Among 13 crystals that contain titanium, one with a Debye temperature of 561 K (tolerance 20 K) is sought. The Debye temperature is calculated candidate by candidate using SevenNet-0 in SevenNet.

Known values of mean atomic mass for the candidates are as follows.

```
candidate,structure,mean atomic mass (u)
ZrHf2TiSi4,Pm,76
TiWSi2,Pmc2_1,72
HfTiC2,R3m,63
HfTi2NbO8,Cmm2,41
TiGeO4,Cmmm,31
TiZnCu2Se4,I-42m,70
Ti2SiSnO8,Pmmm,31
CaLaTiAlO6,F-43m,35
Hf2TiNbO8,Pmmm,52
HfTi2N3,Immm,53
TiNbC,P3m1,51
Ti2ZnNiO6,R3,32
Ti2MoGe2,P4/mbm,67
```

For crystals that contain titanium, previous results suggest that the Debye temperature is mostly lower when the mean atomic mass is higher, and the candidates are chosen with this in mind.

Starting with TiGeO4, the result is 705 K. The result exceeds the target, so a crystal with a higher mean atomic mass is needed. TiNbC, with 51 u, gives 459 K. On a linear estimate, the target corresponds to a mean atomic mass near 43 u. Among the remaining crystals HfTi2NbO8 is closest, at 41 u, and its result is 544 K. This is the crystal being sought, so the search ends here.